### Finding the pressure that gives ZrSnPb2O6 (I4/m) a set lattice parameter a

Find, with LDA in SIESTA, the pressure that gives ZrSnPb2O6 (I4/m) a lattice parameter a of 5.65 Å within 0.01 Å. Runs are possible only at 0, 4, 8 and 16 GPa.

At 0 GPa: 5.72 Å.

The value is too high. Since pressure usually shortens the lattice parameters, the next setting is 4 GPa, which gives 5.67 Å.

Still short of the target, so the next run goes further, to 8 GPa, and gives 5.62 Å.

The target 5.65 Å lies between the results for 4 GPa and 8 GPa, but neither is within the tolerance. Closest is 4 GPa, with 5.67 Å. A straight line between the two reaches the target at about 5.6 GPa.